Using PBEsol in VASP, we look for the pressure at which the lattice parameter a of Sc2Al2GaInN6 (C2) comes to 5.34 Å, with a tolerance of 0.01 Å. Our runs are limited to the settings 0, 4, 8 and 16 GPa.

The search starts at 16 GPa, where the result is 5.23 Å. So far the result is too low. We know that pressure usually shortens the lattice parameters. This points to 4 GPa, which yields 5.31 Å.

We fit a straight line to the last two runs and find the target at roughly -0.5 GPa. Running at 0 GPa, the nearest available setting, gives 5.35 Å. Since the value is within the tolerance, the search ends.